The question here is at which thickness of a film with (11-20) faces the minimum direct gap of Li2HCl (R-3m) reaches 4.18 eV, to within 0.02 eV. We answer it with r2SCAN calculations in the unnamed plane-wave code. Any answer must be taken from the settings that can actually be run, which are 5, 8.3, 11.6 and 15 Å.

At 11.6 Å, the first value obtained is 4.32 eV. That is too high, and a single run does not show which way to go, so a second run is made at 15 Å. It gives 4.42 eV. Wrong direction, then: the next run is on the other side, at 8.3 Å, and gives 4.17 eV. That is within the tolerance, and the search is complete.